### Distance to the site's neighbours of GeSeS (Cc) as a function of share of Ge replaced by Ga

Calculations with PET-OMat-S in UPET were used to find the share of Ge replaced by Ga that brings the distance to the site's neighbours of GeSeS (Cc) to 2.3852 Å within 0.0030 Å. Within this data set, the setting takes the values 0, 8.33, 12.5 and 25 % only.

The search starts at 12.5 %, with a result of 2.3698 Å. As the value is below the target and its dependence on the setting is not yet known, a further run was made at 8.33 %, yielding 2.3689 Å. The direction of the last step was wrong. Reversing it, the run at 25 % gives 2.3849 Å. This is within the tolerance, and the search ends after three runs.